The minimum direct gap of BaTiO3 (cubic perovskite) versus the shear strain between [110] and [001], and where it meets the target

To find the shear strain between [110] and [001] at which the minimum direct gap of BaTiO3 (cubic perovskite) comes to 2.690 eV (within 0.010 eV), I ran mBJ calculations in VASP 6.6.1. Before these runs, all structures were relaxed with LDA. Keep in mind that calculations could only be done for 0, +1.8, +3.6 and +5.4 %.

I began at 0 % and got 2.878 eV.

With the first run at the end of the range already too high, the search could only move one way. Running +3.6 % gave 2.696 eV.

So +3.6 % does it, giving 2.696 eV, within range of 2.690 eV, after two runs.